I search for the strain along [010] under uniaxial stress that gives Sc2S3 (C2/m) a volume per atom of 21.192 Å³, within 0.010 Å³. The runs use r2SCAN in the unnamed plane-wave code. The available runs cover -2.25, -1.5, -0.75 and 0 %, with nothing in between.

I start at 0 % and get 21.360 Å³. At this point the result is too high, and stretching a crystal usually gives it more volume. That points to −1.5 %, and the run there gives 21.194 Å³. This lies within the tolerance, so I stop the search.